**HfNb2N3 (P-3m1): adjusting pressure to reach a given volume per atom**

At what pressure does the volume per atom of HfNb2N3 (P-3m1) reach 10.73 Å³, within 0.01 Å³? We answer this with r2SCAN calculations in VASP 6.6.1. We can carry out calculations at 0, 2.5, 5 and 7.5 GPa, and at no other settings.

The first run, at 0 GPa, gives 10.99 Å³. So far the result is too high, and pressure lowers the volume per atom. That points to 5 GPa, which gives 10.81 Å³. Drawing a straight line through the last two results suggests about 7.2 GPa. The nearest setting we can use is 7.5 GPa, giving 10.73 Å³. This is close enough to 10.73 Å³, and the search ends after three runs.